**Finding the strain along [0001] under uniaxial stress at which WS2 (R3m) has the required band gap**

This section looks for the strain along [0001] under uniaxial stress at which the band gap of WS2 (R3m) is 1.203 eV, within 0.008 eV. All runs use r2SCAN+D3(BJ) in the unnamed code. Calculations can be carried out only at the following settings: -1, 0, +1 and +2 %.

A first run at 0 % yields 1.150 eV. Since the value is too low and a single run gives no direction, a second run follows at +2 %, giving 1.251 eV. From a linear estimate through the last two runs, the target lies near +1.0 %. The run at +1 %, the closest available, gives 1.201 eV. This is within the tolerance of the target, and the search ends.